**Searching crystals that contain beryllium for a crystal with a given volume per atom**

The task is to find which of 9 crystals that contain beryllium has a volume per atom of 33.1 Å³, within 0.4 Å³. The volume per atom is calculated for one candidate at a time with PBE in VASP 6.6.1.

For all candidates, the mean atomic mass is known beforehand:

```
candidate   structure  mean atomic mass (u)
BeGa3      Cu3Au type                  54.5
Sc2BeTe4        P-6m2                  87.0
Be3CdO4         P-6m2                  25.4
BeSn            Fd-3m                  63.9
BeS            P4/mmm                  20.5
Be3TeSe2         P4mm                  52.1
ZnBe3Se            Cm                  34.3
BeBi        CsCl type                 109.0
Be2CdS2         P-6m2                  38.9
```

Among crystals that contain beryllium, a higher mean atomic mass mostly goes with a larger volume per atom, according to earlier results. This guides the choice of candidates.

1. The search starts with Be3TeSe2, which gives 24.4 Å³.
2. The result is too low, so the next candidate has a higher mean atomic mass: Sc2BeTe4, with 87.0 u. It gives 33.0 Å³.

The result is close enough to the target, and the search stops at this crystal.